Sought is a crystal among 14 crystals that contain indium whose maximum zone-centre phonon frequency without LO shift lies within 20.0 cm⁻¹ of 373.6 cm⁻¹. Calculations use MACE-MPA-0 in MACE, one candidate after another. Given data: the bulk modulus of every candidate, taken from earlier calculations.

```json
[
  {"candidate": "Ga3In5Au4 (P-43m)", "bulk modulus (GPa)": 57.0},
  {"candidate": "ScAl2InO6 (P2_1/c)", "bulk modulus (GPa)": 126.8},
  {"candidate": "CaIn2Se4 (I-42m)", "bulk modulus (GPa)": 24.1},
  {"candidate": "Ti4In2SiO (P-3m1)", "bulk modulus (GPa)": 111.4},
  {"candidate": "GaIn3SbN3 (Pmm2)", "bulk modulus (GPa)": 84.7},
  {"candidate": "Al4In3As3P4 (R3m)", "bulk modulus (GPa)": 75.5},
  {"candidate": "Mg2AlInO5 (P6_3/mmc)", "bulk modulus (GPa)": 144.1},
  {"candidate": "AlGa3In2N6 (Cm)", "bulk modulus (GPa)": 145.6},
  {"candidate": "InB2As2P (P3m1)", "bulk modulus (GPa)": 81.2},
  {"candidate": "GaInS3 (R-3)", "bulk modulus (GPa)": 79.1},
  {"candidate": "CrIn2O4 (spinel)", "bulk modulus (GPa)": 111.6},
  {"candidate": "ScAlIn2N4 (R3m)", "bulk modulus (GPa)": 189.8},
  {"candidate": "GaIn3As3N (Pmm2)", "bulk modulus (GPa)": 64.1},
  {"candidate": "ScInN2 (P-3m1)", "bulk modulus (GPa)": 168.5}
]
```

Since earlier results for crystals that contain indium mostly pair a higher bulk modulus with a higher maximum zone-centre phonon frequency without LO shift, this trend directs the search.

First comes Ga3In5Au4. Its maximum zone-centre phonon frequency without LO shift is 147.8 cm⁻¹.

Below the target: a higher bulk modulus is needed, and CrIn2O4, at 111.6 GPa, gives 508.6 cm⁻¹.

The straight line through the last two points meets the target at a bulk modulus near 91.2 GPa. The candidate closest to this is GaIn3SbN3 (84.7 GPa): 517.7 cm⁻¹.

Against the rule of thumb, GaIn3SbN3 moved the value away from the target. The bulk modulus alone does not decide, and the search goes on. Since the value is too high, the search moves to a lower bulk modulus. The choice is GaIn3As3N (64.1 GPa), which gives 379.5 cm⁻¹.

Match found. The search is complete after four runs.